**Selecting from crystals of space group Immm that contain sulfur by mean nearest-neighbour distance**

Using PBEsol in VASP 6.6.1, candidates from 12 crystals of space group Immm that contain sulfur are calculated one after another until one has a mean nearest-neighbour distance of 2.9219 Å, within 0.0200 Å. The mean atomic mass of each candidate is already known:

| candidate | mean atomic mass (u) |
|---|---|
| Na2PtS2 | 61 |
| Zn3Se2S | 64 |
| Ge2PbS3 | 75 |
| Ba3Se2S | 100 |
| CaS2 | 35 |
| Sn3Se2S | 91 |
| SrS2 | 51 |
| Sn5Se4S | 94 |
| Sr2CuSO2 | 50 |
| Sb2S3 | 68 |
| Mg6SnTe3S4 | 55 |
| BaS2 | 67 |

Guide for crystals of space group Immm that contain sulfur, from earlier results: a higher mean atomic mass mostly comes with a larger mean nearest-neighbour distance.

CaS2 is run first and yields 2.3694 Å. Too low, so next is Ge2PbS3, with its higher mean atomic mass (75 u). It comes out at 2.6788 Å. Below the target. A higher mean atomic mass is tried with Sn5Se4S (94 u), which gives 2.9364 Å. This crystal is the one looked for, found after three runs.